## Screening crystals of four elements by minimum direct gap

Which of 15 crystals of four elements has a minimum direct gap of 1.16 eV, within 0.06 eV? I calculated the minimum direct gap for one candidate at a time, using PBE+D3 in CP2K. The formation energy for each candidate, from earlier calculations:

<table>
<tr><th>candidate</th><th>formation energy (eV/atom)</th></tr>
<tr><td>Ba2Ga2HgO6 (R-3m)</td><td>-1.755</td></tr>
<tr><td>Sb4Te3Se2S (Cm)</td><td>-0.210</td></tr>
<tr><td>Mg3Bi2S2Cl8 (C2/m)</td><td>-1.240</td></tr>
<tr><td>AlGaInAs3 (Cm)</td><td>-0.361</td></tr>
<tr><td>Ba2In2HgO6 (R-3m)</td><td>-1.433</td></tr>
<tr><td>MgZnSn2O4 (I4mm)</td><td>-1.382</td></tr>
<tr><td>MgZn3HgTe5 (R3m)</td><td>-0.430</td></tr>
<tr><td>Zn3Cd5SeS7 (R3m)</td><td>-0.778</td></tr>
<tr><td>AlGaIn2S6 (R3)</td><td>-0.804</td></tr>
<tr><td>Cd7HgTe2Se6 (Amm2)</td><td>-0.500</td></tr>
<tr><td>AlGaIn2S6 (P-6m2)</td><td>-0.734</td></tr>
<tr><td>Li2HgSiTe4 (I-42m)</td><td>-0.445</td></tr>
<tr><td>CuAgHgI4 (P222)</td><td>-0.448</td></tr>
<tr><td>Ag2PbAsI (P3m1)</td><td>-0.159</td></tr>
<tr><td>CaZnSn2O4 (I4mm)</td><td>-1.530</td></tr>
</table>

The choice of candidates rests on earlier results for crystals of four elements: those with a higher formation energy mostly have a smaller minimum direct gap.

The search begins with Li2HgSiTe4, whose minimum direct gap is 0.83 eV. Since the value is too low, the next choice is AlGaIn2S6 (P-6m2), whose formation energy is lower at -0.734 eV/atom. The result is 0.22 eV. Contrary to expectation from formation energy, the result for AlGaIn2S6 (P-6m2) lies further from the target. The search continues with another candidate. Since the value is too low, the next choice is CaZnSn2O4, whose formation energy is lower at -1.530 eV/atom. The result is 1.80 eV. The last two results give a linear estimate of about -1.208 eV/atom for the formation energy. Among the remaining candidates, Mg3Bi2S2Cl8 is nearest at -1.240 eV/atom. It gives 1.96 eV. Against the rule of thumb, Mg3Bi2S2Cl8 moved the value away from the target. The formation energy evidently does not decide alone. I continued from there. Since the value is too high, the next choice is Zn3Cd5SeS7, whose formation energy is higher at -0.778 eV/atom. The result is 1.13 eV. This is the crystal I was looking for, so the search ends here.